We search 12 films that contain cadmium for an ionisation energy of 4.909 eV, within 0.040 eV. One candidate is calculated at a time, with PBE in Quantum ESPRESSO 7.5. Earlier calculations provide the band gap for all candidates, as listed here.

```
candidate         crystal structure    film  band gap (eV)
ZnCd3O4(010)                   C2/m   4.9 Å           0.00
MgZnCdO3(11-20)                P3m1   6.3 Å           0.98
Mg4CdS5(11-20)                  R3m   8.1 Å           2.67
Zn2CdSe2S(010)                   Cm   8.1 Å           1.75
MgZn2CdO4(010)                   Cm   8.4 Å           1.32
HgCdTe2(11-20)                  R3m   7.1 Å           0.99
Cd3HgSe2S2(010)                  Cm   6.5 Å           1.54
CdPbTeSe(11-20)                 R3m   4.4 Å           2.01
Cd2As2O7(110)                  C2/m  11.1 Å           1.83
ScInCdO4(11-20)                 R3m   5.2 Å           1.30
MgZnCdTe3(11-20)               P3m1   6.8 Å           1.81
Zn2CdO3(100)                     C2   5.1 Å           1.04
```

The search relies on a rule for films that contain cadmium. From earlier results, those with a larger band gap mostly show a higher ionisation energy. Candidate 1 is CdPbTeSe(11-20), with a result of 5.228 eV. This is too high. So a crystal with a smaller band gap is next: Zn2CdSe2S(010), with 1.75 eV. It gives 5.802 eV. The result for Zn2CdSe2S(010) does not follow the rule of thumb. So band gap does not explain everything. The search continues. To bring the value down, the next candidate has a smaller band gap. This is HgCdTe2(11-20) at 0.99 eV, giving 5.128 eV. A straight line through the last two results puts the target at a band gap of about 0.74 eV. Among those left, MgZnCdO3(11-20) comes nearest (0.98 eV). It gives 5.175 eV. Against the rule of thumb, MgZnCdO3(11-20) moved away from the target. Other factors than band gap matter too. We go on. Since the value is too high, we choose ZnCd3O4(010), which has a smaller band gap of 0.00 eV. The calculation yields 4.921 eV. This crystal meets the target of 4.909 eV. The search ends here.